The aim was to identify the pressure at which TiO2 (I4_1/amd) has a lattice parameter c of 9.550 Å, within 0.010 Å. To this end, PET-OMAD-S calculations were carried out with UPET. Runs can be performed only at the settings 0, 2.5, 5 and 7.5 GPa, and no intermediate values are accessible.

A first run at 2.5 GPa gave 9.469 Å.
The value obtained so far was too low. Since pressure usually shortens the lattice parameters, the search moved to 0 GPa, which gave 9.557 Å.
The target of 9.550 Å is thus met within the tolerance, and the search was concluded after two runs.